Using r2SCAN in VASP, candidates from 17 films that contain palladium are calculated one after the other until one has a maximum atomic spin moment within 0.10 μB of 0.87 μB. Structures were relaxed beforehand with PBEsol. Previous calculations give these densities of states near the Fermi level for the candidates.

```
candidate        crystal structure                    film  DOS within 0.2 eV of the Fermi level (states/eV per atom)
CoPdGe(100)                 P4/nmm                   7.1 Å                                                        0.5
FeNi2Pd2Pt(100)                 C2                   8.7 Å                                                        0.8
FeNi4Pd2(100)                 C2/m                   8.5 Å                                                        1.0
FePd(110)                   P4/mmm                   9.4 Å                                                        0.7
Mn2CoPd(110)                P4/mmm                   6.2 Å                                                        0.5
MnPdGe(10-10)                P-62m                  16.3 Å                                                        0.4
FePd3(111)              Cu3Au type                   8.8 Å                                                        0.6
CoPdSn2(10-10)               P-3m1                   3.4 Å                                                        0.6
NiPd(11-20)                WC type                   9.3 Å                                                        0.9
CoPd(100)                     Pmmn                   7.9 Å                                                        0.9
Co2NiPd(110)                  Pmmm                   8.3 Å                                                        0.9
CoNiPd2(110)                  Pmmm                   8.5 Å                                                        0.9
NiPd3(001)                    C2/c                   6.6 Å                                                        1.0
Ni2Pd(100)                    Immm                   6.5 Å                                                        1.1
VPd3(100)                   I4/mmm                   5.7 Å                                                        0.8
Ni5Pd(001)                    P2/m                  18.3 Å                                                        1.2
Co3Pd2Ir(100)                    –  8 Å, Ir at the surface                                                        0.8
```

Previous data on films that contain palladium link a higher density of states near the Fermi level to a smaller maximum atomic spin moment in most cases, and that steers which candidate comes next. A first calculation on CoPdSn2(10-10) returns 1.55 μB. Above target, so the next pick is FePd(110), whose density of states near the Fermi level, 0.7 states/eV per atom, is higher. Result: 3.34 μB. This goes the wrong way, with FePd(110) further from the target than the previous candidate. More than density of states near the Fermi level matters here, and the search carries on. With the value too high, Ni5Pd(001) comes next for its higher density of states near the Fermi level of 1.2 states/eV per atom, and it gives 0.86 μB. Close enough to 0.87 μB. This crystal is the one, found after three runs.